For AlGa2AsN4 (P-4m2), the pressure is sought at which the change in volume per atom equals −2.364 % to within 0.300 %. Each run uses LDA in the unnamed plane-wave code. The available settings are limited to 3, 6, 9 and 12 GPa.

We start at 3 GPa, which gives −1.671 %. With the extreme setting already giving too high a value, only settings in one direction are left to test. Next is 9 GPa, with a result of −4.561 %.

The runs at 3 GPa and 9 GPa lie on either side of the target. At 6 GPa, between them, the value is −3.164 %. No setting meets the target. The target lies between the results for the neighbouring settings 3 GPa and 6 GPa, but neither is within the tolerance. The closest is 3 GPa, with −1.671 %. Linear interpolation between the two results reaches −2.364 % at about 4.4 GPa.